My aim in this section is to find the biaxial strain in the (0001) plane at which Sc2Ge2Se2S3 (P3m1) attains an in-plane stress of -1.349 GPa, to within 0.100 GPa. The calculations were done with r2SCAN+rVV10, using the unnamed code. Calculations are available only at the following settings: -1, -0.5, +0.5 and +1 %.

A first calculation at +1 % yields 1.275 GPa.

The value so far is too high. Since more stretching needs more tensile stress, I move to +0.5 %, which gives 0.647 GPa.

On a linear estimate from the last two runs, the target lies at about -1.09 %. The next run was therefore at -1 %, which is as close as the settings allow, and it gives -1.364 GPa.

I thus arrive at -1 %, where the value of -1.364 GPa satisfies the target of -1.349 GPa.